Below, the biaxial strain in the (001) plane is varied for AuRhPb4 (I422) until its density lies within 0.02 g/cm³ of 12.78 g/cm³. The calculations were done in Quantum ESPRESSO 7.5 with PBE. Calculations are available only at the following settings: -1, 0, +1 and +2 %.

The first run, at 0 %, gives 12.64 g/cm³.
We know that stretching a crystal usually lowers its density. With the value too low, the next run uses −1 % and gives 12.78 g/cm³.
The result lies within the tolerance, and no further runs are needed.